Goal: the share of Se replaced by Te at which the mean nearest-neighbour distance of In3Se2S (single layer) reaches 2.74 Å, within 0.01 Å. Calculations with PBE in VASP answer this. The available settings are limited to 0, 25, 50, 75 and 100 %.

The first run, at 75 %, gives 2.69 Å.

This falls short of the target. To learn the direction, we run at 25 % and get 2.64 Å.

That step increased the distance to the target. The next run, at 100 % on the other side, gives 2.74 Å.

The result meets the target of 2.74 Å within tolerance, and the search is complete.